Problem: which of 10 crystals that contain potassium has a formation energy of -1.52 eV/atom, within 0.04 eV/atom? I calculate the formation energy with optB88-vdW in CP2K, one candidate at a time.

I start from the mean nearest-neighbour distances found in earlier calculations, listed here for each candidate.

```
candidate   structure  mean nearest-neighbour distance (Å)
KBiS2            R-3m                                2.969
KZnBi          P4/nmm                                3.155
KCaBi          P4/nmm                                3.358
K2PdBr3Cl        Amm2                                2.657
KNbCl6          F-43m                                2.509
KLiSn4Cl10       I422                                2.778
KNbCl6          I-4m2                                2.509
CsKNaYCl6       F-43m                                2.854
KLaTe2           R-3m                                3.329
KNbCl6           P2_1                                2.480
```

In earlier results for crystals that contain potassium, the formation energy is mostly higher when the mean nearest-neighbour distance is larger. This tells me which candidate to try. The first candidate is KLiSn4Cl10. Its formation energy is -1.45 eV/atom. Too high. I move to a smaller mean nearest-neighbour distance and choose K2PdBr3Cl (2.657 Å), which gives -1.51 eV/atom. That is within tolerance: -1.51 eV/atom for K2PdBr3Cl. I made two runs to get here.